The aim is a density of 4.412 g/cm³ for AlGaB2N4 (Cm), with a tolerance of 0.010 g/cm³. The required biaxial strain in the (100) plane is located by a series of PBEsol calculations in VASP. The settings considered here are restricted to -3, -2, -1 and 0 %.

The first run, at 0 %, yields 4.380 g/cm³.

It is known that stretching a crystal usually lowers its density. With the current value too low, the calculation was therefore repeated at -1 %, which yielded 4.448 g/cm³.

The search therefore ends without a suitable setting. Although 4.412 g/cm³ is bracketed by the results for -1 % and 0 %, neither is close enough. 0 % comes nearest, giving 4.380 g/cm³. By linear interpolation, the target would be reached at about -0.5 %.